The task is to find a crystal with a Debye temperature of 481.97 K, within 8.00 K, among 10 crystals that contain oxygen. The Debye temperature of each candidate is computed separately with PET-OMat-S in UPET 0.3.1.

For all candidates, the mean atomic mass is available beforehand:

```
candidate  structure  mean atomic mass (u)
MoSn3O8         Immm                    48
La2MnFeO6      Fm-3m                    48
ZnCdCo2O4         Cm                    45
RbAlC2O6         R-3                    23
Ca2HfPtO6       C2/m                    55
TaFeO4        P2_1/c                    50
Cd3CoO4        Pm-3m                    58
SbO            Pm-3m                    69
YCoO3           Pnma                    39
In2MoO6        P-31m                    47
```

In earlier results for crystals that contain oxygen, crystals with a higher mean atomic mass mostly have a lower Debye temperature. This rule, which applies to crystals that contain oxygen, directs the search.

1. We begin with SbO and obtain 302.80 K.
2. The result is below target, so a lower mean atomic mass is called for. ZnCdCo2O4 has 45 u and comes out at 320.43 K.
3. This is too low, so a crystal with a lower mean atomic mass is tried next: RbAlC2O6, whose mean atomic mass is 23 u. It gives 478.58 K.

The search therefore ends with this crystal.